Finding the pressure that gives Ca2TaSbO6 (I4/m) a desired minimum direct gap

At which pressure does the minimum direct gap of Ca2TaSbO6 (I4/m) come to 1.606 eV, within a tolerance of 0.009 eV? To answer this, a series of PBE calculations was run in the unnamed code. Calculations are available only at 0, 2, 4 and 6 GPa, so the answer can be given only in terms of these settings.

The search begins at 0 GPa, where the calculation yields 1.722 eV.

With the first run at one end of the range producing a value that was too high, only settings lying on one side were left to examine. Of these, 2 GPa came next, and the result was 1.662 eV.

A linear estimate based on the last two runs puts the target near 3.9 GPa. Since the closest setting available is 4 GPa, the run is made there, with a result of 1.601 eV.

Since this agrees with the target of 1.606 eV within the tolerance, no further runs are needed.